## Target net spin moment per atom within crystals of four elements

Using PW91 in SIESTA, candidates from 10 crystals of four elements are calculated one after another until one has a net spin moment per atom of 0.7 μB, within 0.1 μB. The structures used here were relaxed with PBE in advance. For each candidate, the density of states near the Fermi level from earlier calculations is as follows.

| candidate | structure | DOS within 0.2 eV of the Fermi level (states/eV per atom) |
|---|---|---|
| MgZnFeNi | Pmm2 | 0.555 |
| TiTaPb2O6 | P4/mmm | 0.311 |
| BaHfTi2O6 | R32 | 0.348 |
| FeNiPdPt | Pmmm | 0.796 |
| MnNiGeSn | F-43m | 0.782 |
| MnFeNiPd | Pmmm | 0.961 |
| MnAlNiSn | F-43m | 0.616 |
| MnInNiSn | F-43m | 0.428 |
| Sr2NbRuO6 | P4/mmm | 0.237 |
| FeNiPdIr | Pmmm | 0.874 |

The choice is guided by earlier results for crystals of four elements: where the density of states near the Fermi level is higher, the net spin moment per atom is mostly larger as well.

The first candidate is BaHfTi2O6. Its net spin moment per atom comes out at 0.2 μB.

That is too low, so a crystal with a higher density of states near the Fermi level is next: MgZnFeNi, at 0.555 states/eV per atom. It gives 0.7 μB.

This is the crystal the search was for, and no further candidate is checked.